Films with (0001) faces: looking for a given maximum atomic spin moment

This search goes through 9 films with (0001) faces to find one with a maximum atomic spin moment of 3.9 μB within 0.1 μB. Candidates are calculated one by one using LDA in VASP. The crystal structures had been relaxed with PBE before these calculations.

The table below lists the density of states near the Fermi level of each candidate, taken from earlier calculations.

```
candidate       crystal structure                    film  DOS within 0.2 eV of the Fermi level (states/eV per atom)
Fe3CoNi(0001)                   –  8 Å, Ni at the surface                                                       0.99
MnFe3Co(0001)                   –  8 Å, Mn at the surface                                                       1.39
Fe3Co2(0001)                    –  8 Å, Co at the surface                                                       1.03
Zr2Ti9Sn(0001)                  –  7 Å, Zr at the surface                                                       2.07
Ti9In2Sn(0001)                  –  7 Å, In at the surface                                                       1.62
VSi2(0001)                 P6_422                   6.4 Å                                                       1.08
Mg2MnAu(0001)                   –  8 Å, Mn at the surface                                                       0.53
Ti9SnPb2(0001)                  –  7 Å, Pb at the surface                                                       1.83
Fe3CoPd(0001)                   –  8 Å, Pd at the surface                                                       1.13
```

Earlier results for films with (0001) faces show that those with a higher density of states near the Fermi level mostly have a smaller maximum atomic spin moment. We use this to guide the choice.

The first candidate is Fe3CoPd(0001), and its maximum atomic spin moment comes out as 2.8 μB. Too low. We pick Fe3CoNi(0001), whose density of states near the Fermi level is lower at 0.99 states/eV per atom, and obtain 2.7 μB. The result for Fe3CoNi(0001) breaks the rule of thumb, a reminder that the density of states near the Fermi level is not the only factor. The search continues. Since the result is too low, the next candidate should have a lower density of states near the Fermi level. We take Mg2MnAu(0001) (0.53 states/eV per atom) and get 3.9 μB. This is the crystal we were looking for, so the search stops here.